The formation energy of crystals of space group Imm2 that contain arsenic: a search for a given value

The question was which of 11 crystals of space group Imm2 that contain arsenic had a formation energy of -0.2204 eV/atom, within 0.0100 eV/atom. The formation energy was calculated for one candidate at a time with PBE in the unnamed code. The volume per atom of each candidate was already known from earlier calculations and is listed below.

| candidate | volume per atom (Å³) |
|---|---|
| Al2In2Sb3As | 25.64 |
| GaIn2As3 | 27.53 |
| Al2InAs2P | 24.35 |
| GaIn2As2P | 26.44 |
| Ga2InAs3 | 25.57 |
| In5Sb4As | 35.06 |
| In5As3P2 | 28.29 |
| InAsTeS2 | 31.52 |
| Al2GaAs2P | 22.62 |
| Al5AsP4 | 21.37 |
| In3As2P | 28.51 |

In selecting candidates, I relied on the trend found earlier for crystals of space group Imm2 that contain arsenic: those with a larger volume per atom mostly showed a higher formation energy. The calculation for Al2In2Sb3As, the first candidate, gave 0.0255 eV/atom. This was too high, so a crystal with a smaller volume per atom was tried next: Al5AsP4, with a volume per atom of 21.37 Å³. It gave -0.6042 eV/atom. A straight line through the last two results gave about 23.97 Å³ for the volume per atom at the target. The candidate left closest to this was Al2InAs2P, at 24.35 Å³, and it gave -0.4308 eV/atom. As the result lay below the target, Ga2InAs3 was taken next for its larger volume per atom of 25.57 Å³, and it gave -0.3028 eV/atom. The search ended without a match. Based on the results and the rule that guided the search, the wanted crystal should have had a volume per atom between 25.57 Å³ and 25.64 Å³, but none of the untried candidates fell in that range. The closest result was that of Ga2InAs3, at -0.3028 eV/atom.